At what biaxial strain in the (001) plane does the minimum direct gap of KLaSiS4 (P2_1/m) come to 2.640 eV? A result within 0.020 eV is accepted, and each run is made with PBEsol in VASP 6.6.1. Calculations can be carried out at the following settings only: -1.2, 0, +1.2 and +2.4 %.

At 0 %, the calculation yields 2.531 eV. A value below the target is obtained, and a second point is needed to see the trend. At +1.2 %, the result is 2.635 eV. Since this lies within the tolerance, no further run is needed.